# Searching crystals that contain chromium for a given longitudinal speed of sound

The task is to find, among 12 crystals that contain chromium, one with a longitudinal speed of sound of 5.6 km/s ± 0.1 km/s. The candidates are calculated one after another with MACE-MPA-0 in MACE 0.3.16.

The mean atomic mass of each candidate is known beforehand. The values are:

```
candidate   structure  mean atomic mass (u)
Hf2Ti3CrN6        P-6                    53
CrFeRh2          Pmmm                    78
CrMoN2           Pmm2                    44
TaCrC2           R-3m                    64
TaCr2CN2         Amm2                    54
TaNbCr2O8        C222                    42
ZrCrMoN3         P3m1                    47
CrWN           P4/nmm                    83
Ta4Cr2N3         C2/m                    97
NbCrMo2N4       P-6m2                    49
TiCrMoN3         P3m1                    40
NbCrMo2N4       P-3m1                    49
```

For crystals that contain chromium, earlier results suggest that a higher mean atomic mass usually comes with a lower longitudinal speed of sound, so the choice follows that trend. The search begins with NbCrMo2N4 (P-6m2), and the result is 8.7 km/s. The last value is too high. Choosing a higher mean atomic mass leads to Ta4Cr2N3, with a mean atomic mass of 97 u, which gives 4.8 km/s. A straight line through the last two results puts the target at a mean atomic mass of about 87 u. Of the remaining candidates, CrWN comes nearest (83 u) and gives 5.1 km/s. Linear estimate from the last two results: the target should lie at a mean atomic mass near 60 u. The closest remaining candidate is TaCrC2, with 64 u. Its result is 6.6 km/s. The last two points, taken on a straight line, give about 77 u as the mean atomic mass for the target. The nearest remaining crystal is CrFeRh2, at 78 u, and it yields 5.6 km/s. Since this value is within the tolerance of the target, the crystal is the one sought, found after five runs.